The task is to find, among 11 crystals that contain gold, one whose density equals 5.740 g/cm³ within 0.300 g/cm³. Calculations with PBE in Quantum ESPRESSO are done one candidate at a time. We already know the mean atomic mass of all candidates. It is listed below.

```
candidate   structure  mean atomic mass (u)
InAuSe2          P3m1                   117
MnAuAs         P4/nmm                   109
BeAu4S6          R-3m                    90
CuAuHgI4         P222                   138
V2AuRuO7           C2                    47
Au2SbAsO8          C2                    60
MnAl4Au          I422                    60
YAg2AuCl6       Fm-3m                    71
AuPd3      Cu3Au type                   129
Ag3Au      Cu3Au type                   130
AgAu3      Cu3Au type                   175
```

Earlier results for crystals that contain gold show a pattern. Those with a higher mean atomic mass mostly have a higher density. This guides the choice of candidates.

The first candidate is InAuSe2. Its density comes out as 6.584 g/cm³.

The value is too high. A lower mean atomic mass is called for, so MnAuAs comes next (109 u). The result is 10.139 g/cm³.

Contrary to the guide, MnAuAs took us further from the target. Evidently the mean atomic mass does not decide everything. We go on. To bring the value down toward the target, we try Au2SbAsO8, with a lower mean atomic mass of 60 u. The result is 5.566 g/cm³.

This crystal meets the requirement, and the search ends.